The goal is a minimum direct gap of 1.674 eV for SnS2 (P6_3mc), within 0.004 eV. We vary the biaxial strain in the (0001) plane and calculate each setting with r2SCAN+D3(BJ) in the unnamed code. The crystal structures used here are relaxed beforehand with PBE+D3(BJ). Only -1.6, -0.8, 0, +0.8 and +1.6 % are available as settings for the runs.

We begin with 0 %, which gives 1.747 eV.

The value is too high. With only one run we cannot tell the direction, so a second run at +0.8 % follows and gives 1.737 eV.

The last step goes the right way but not far enough, so we continue to +1.6 %. It gives 1.676 eV.

The result falls within the tolerance, and we stop after three runs.